The task is to find the strain along [1-100] under uniaxial stress at which InAgO2 (R-3m) has a density of 6.86 g/cm³, within 0.01 g/cm³. The runs use rMS-RPBEl in VASP. Runs can be made only at -2.4, -1.2, 0, +1.2 and +2.4 %. Settings in between cannot be run.

At 0 %, the first run gives 6.94 g/cm³. Because stretching a crystal usually lowers its density and the current value is too high, the next setting to try is +1.2 %. This yields 6.90 g/cm³. A straight line through the last two runs reaches the target at about +2.4 %. The nearest available setting is +2.4 %. It gives 6.86 g/cm³. The result is close enough to the target 6.86 g/cm³. No further run is needed.